A lattice parameter a of 4.4541 Å, within 0.0200 Å, was sought among 15 crystals of space group P3m1 that contain antimony by calculating one candidate at a time with PET-MAD-S 1.6+D3(BJ) in UPET.

The mean atomic mass of each candidate is already known and is listed below.

```
candidate,mean atomic mass (u)
Ga2InSbAs2,87.64
SbTeI,125.42
Ga5InSbAs5,79.98
InAlSb2,96.33
Ga2InSb3,103.26
Al3Sb2As,66.56
AlGa2Sb3,88.62
AlIn2Sb3,103.65
GaIn2SbP2,80.51
Bi5SbTe6,161.02
YGaSb2,100.54
Ga3SbAsP,72.80
AlGa2SbP2,58.36
InBSbP,69.59
Mg3SbP,45.13
```

Earlier results for crystals of space group P3m1 that contain antimony show that those with a higher mean atomic mass mostly have a larger lattice parameter a. This relation was used to guide the choice of candidates. For Mg3SbP, the first candidate, the calculation gave 4.3267 Å. As the value fell short of the target, Al3Sb2As, whose mean atomic mass is higher at 66.56 u, was calculated next and gave 4.2265 Å. Against the rule of thumb, Al3Sb2As led away from the target. The mean atomic mass is thus not the sole factor, and further candidates were considered. A crystal with a higher mean atomic mass was needed after this low value, and YGaSb2, at 100.54 u, was calculated, giving 4.4975 Å. By a linear estimate from the two latest results, the target corresponds to a mean atomic mass of about 95.10 u. The closest remaining candidate, InAlSb2 at 96.33 u, yielded 4.4520 Å. Since the result corresponds to the target of 4.4541 Å, this crystal was taken as the one sought.